### Search over pressure for a target lattice parameter a of In3Cu2Sn (Amm2)

I wanted to find the pressure at which the lattice parameter a of In3Cu2Sn (Amm2) reaches 4.3776 Å, within 0.0020 Å, using PBEsol calculations in SIESTA 5.4.2. Calculations can be carried out at 0, 1.5, 3 and 4.5 GPa and at no other setting.

I began with a run at 0 GPa, which gave 4.4028 Å. The value so far is too high. Since pressure usually shortens the lattice parameters, I moved to 1.5 GPa, which gave 4.3910 Å. The linear estimate from the two latest runs is 3.2 GPa. Taking the nearest setting, 3 GPa, I obtained 4.3781 Å. The result lies within the tolerance of the target, so no further runs are needed.